At which strain along [0001] under uniaxial stress does the density of TiTa4NbC6 (P3m1) come to 11.55 g/cm³, within 0.01 g/cm³? This was determined from PET-OMat-S calculations performed in UPET. Runs are available at 0, +0.8, +1.6 and +2.4 % and at no other settings.

The first run was performed at 0 % and gave 11.67 g/cm³. The next setting, +0.8 %, was selected on physical grounds: the value so far was too high, and stretching a crystal usually lowers its density. This run gave 11.63 g/cm³.

The last two results, joined by a straight line, point to about +2.40 %. A calculation at the nearest available setting, +2.4 %, gave 11.55 g/cm³. With this value inside the tolerance, the search was concluded.